Calculations with LDA in GPAW are used to identify which of 13 films with (11-20) faces reaches an ionisation energy of 6.96 eV, within 0.10 eV, by taking the candidates one at a time. It should be kept in mind that the geometries come from a prior relaxation with PBE. The table below lists, for each candidate, the band gap obtained in earlier calculations.

| candidate | crystal structure | film | band gap (eV) |
|---|---|---|---|
| AlGaInAs3(11-20) | P3m1 | 6.2 Å | 0.5 |
| GaInAsN(11-20) | P3m1 | 3.7 Å | 1.4 |
| CdHgSeS(11-20) | – | 8 Å, Se at the surface | 0.9 |
| AlGaBiAs(11-20) | R3m | 8.6 Å | 0.6 |
| GeSnTeS(11-20) | R3m | 6.3 Å | 0.6 |
| InAlSb2(11-20) | R3m | 9.1 Å | 0.9 |
| AlGaO3(11-20) | R3c | 9.9 Å | 2.1 |
| CdHg2S3(11-20) | P3m1 | 8.5 Å | 0.9 |
| GaInSbP(11-20) | R3m | 4.3 Å | 1.5 |
| BN(11-20) | wurtzite | 8.9 Å | 3.7 |
| CuAgBr2(11-20) | P3m1 | 6.3 Å | 1.5 |
| CsKY2F8(11-20) | – | 8 Å, Cs at the surface | 6.3 |
| MgCdSeS(11-20) | P3m1 | 8.4 Å | 2.0 |

The choice of candidates is guided by what earlier results show for films with (11-20) faces, namely that those with a larger band gap mostly have a higher ionisation energy.

The search begins with GaInSbP(11-20), which yields 5.30 eV. That result is too low, so a crystal with a larger band gap comes next: BN(11-20), whose band gap is 3.7 eV. It gives 6.94 eV. Because this result meets the target of 6.96 eV within the tolerance, this crystal is the one the search was after.